Identifying a crystal with a given surface energy among films with (10-10) faces

Among 9 films with (10-10) faces, we look for a surface energy of 2.195 J/m², allowing a tolerance of 0.060 J/m². The surface energy is computed with PBE in VASP 6.6.1, one candidate at a time. The table below lists the mean nearest-neighbour distance of the candidates, as obtained in earlier calculations.

| candidate | crystal structure | film | mean nearest-neighbour distance (Å) |
|---|---|---|---|
| MnCdTe2(10-10) | P-3m1 | 3.7 Å | 2.8666 |
| Cu(10-10) | P6_3/mmc | 8.9 Å | 2.5296 |
| Sc2InN3(10-10) | P-3m1 | 11.2 Å | 2.1398 |
| Re2N(10-10) | P6_3/mmc | 5.0 Å | 2.1007 |
| AuPt(10-10) | R-3m | 6.6 Å | 2.7553 |
| TaNb3V2N6(10-10) | P-62m | 13.0 Å | 2.1051 |
| Co2Rh(10-10) | CdI2 type | 4.5 Å | 2.4222 |
| YRe2(10-10) | P6_3/mmc | 4.7 Å | 2.6397 |
| Zr2AlN(10-10) | P6_3/mmc | 14.1 Å | 2.4089 |

For films with (10-10) faces, earlier results indicate that the surface energy is mostly lower when the mean nearest-neighbour distance is larger. The search makes use of this.

The search begins with Sc2InN3(10-10). Its surface energy is 2.606 J/m². Since the result is too high, the next candidate should have a larger mean nearest-neighbour distance. We choose Zr2AlN(10-10), with 2.4089 Å, and obtain 2.179 J/m². The search thus ends with this crystal, which meets the target within the tolerance.